## Search over biaxial strain in the (0001) plane for a target volume per atom in Rh2O3 (R-3c)

We look for the biaxial strain in the (0001) plane that gives Rh2O3 (R-3c) a volume per atom of 10.90 Å³, to within 0.01 Å³, using PET-OMat-S in UPET. We can run the calculations only at 0, +1, +2 and +3 %.

We begin with 0 %, which yields 10.82 Å³.

We know that stretching a crystal usually gives it more volume. With the value too low, the next setting is +1 %, and it returns 10.90 Å³.

That lies close enough to 10.90 Å³, and the search ends after two runs.